Tuning the density of PbTiO3 (P4mm) by biaxial strain in the (100) plane

The aim is to find the biaxial strain in the (100) plane that brings the density of PbTiO3 (P4mm) to 7.09 g/cm³, to within 0.02 g/cm³. Calculations use PBE in Quantum ESPRESSO. Only the settings -1.2, 0, +1.2 and +2.4 % are available for runs.

A first run at 0 % returns 7.19 g/cm³. So far the result is too high. Given that stretching a crystal usually lowers its density, +2.4 % is the natural next step, and it gives 6.98 g/cm³. Linearly, the last two runs point to about +1.1 %. Running at +1.2 %, the nearest available, yields 7.08 g/cm³. The target of 7.09 g/cm³ is thus met within the tolerance after three runs.